### The biaxial strain in the (11-20) plane at which CuAg (P3m1) reaches a chosen density

At which biaxial strain in the (11-20) plane does CuAg (P3m1) have a density of 9.85 g/cm³, within 0.01 g/cm³? To find out, we run EAM calculations in LAMMPS at several settings. Here the available settings are -2.25, -1.5, -0.75 and 0 %, and results exist for no others.

At -1.5 %, the first run gives a value of 9.89 g/cm³. As the value we have is too high, we use the fact that stretching a crystal usually lowers its density to decide where to go next. This points to 0 %, for which the calculation gives 9.78 g/cm³. A linear estimate based on the last two runs gives about -0.95 %. The nearest possible setting, -0.75 %, yields 9.85 g/cm³. This meets the target of 9.85 g/cm³ within the tolerance, which ends the search.